For BN (P6_3/mmc), the shear strain between [1-100] and [0001] is varied until the minimum direct gap reaches 4.27 eV within 0.01 eV, with each run calculated by LDA in FLEUR MaX-R8.1. All structures used here had first been relaxed with r2SCAN+rVV10. The choice is limited to 0, +1.5, +3 and +4.5 %, because runs were possible only at these settings.

The first run, at +1.5 %, gives 4.43 eV.

Too high so far, and with only one run the direction is not known. A second run at +3 % gives 4.35 eV.

The last two runs give a linear estimate of about +4.5 %. The nearest setting to this is +4.5 %, where the result is 4.27 eV.

This meets the target within the tolerance, which ended the search.